**Finding the right biaxial strain in the (100) plane for a chosen minimum direct gap in CaSO4 (Cmcm)**

At which biaxial strain in the (100) plane does the minimum direct gap of CaSO4 (Cmcm) reach 6.234 eV, to within 0.007 eV? Calculations with optB88-vdW in SIESTA 5.4.2 can answer that. Here the choice is restricted: a run can be set up at -0.5, 0, +0.5 and +1 %, but nowhere else.

A first calculation is made at 0 %. It returns 6.290 eV. This lies above the target. A second run at +0.5 % is needed to find the direction, and it gives 6.239 eV. That is within the tolerance, so the search ends after two runs.